Finding the biaxial strain in the (100) plane that gives Si3SnO8 (C2/m) the wanted minimum direct gap

I looked for the biaxial strain in the (100) plane at which Si3SnO8 (C2/m) has a minimum direct gap of 2.934 eV, allowing 0.020 eV either way, using WC in SIESTA 5.4.2. The calculations can only be carried out at -0.5, 0, +0.5 and +1 %, so the answer is limited to these settings.

The starting point was 0 %, where the result was 2.893 eV. Since the value was too low and the direction was not yet known, I made a second run at −0.5 %, obtaining 2.983 eV. The search ends without a suitable setting. Between the neighbouring settings −0.5 % and 0 %, the results enclose 2.934 eV, yet both fall outside the tolerance. The nearest is 0 %, at 2.893 eV, and linear interpolation places the target at roughly −0.23 %.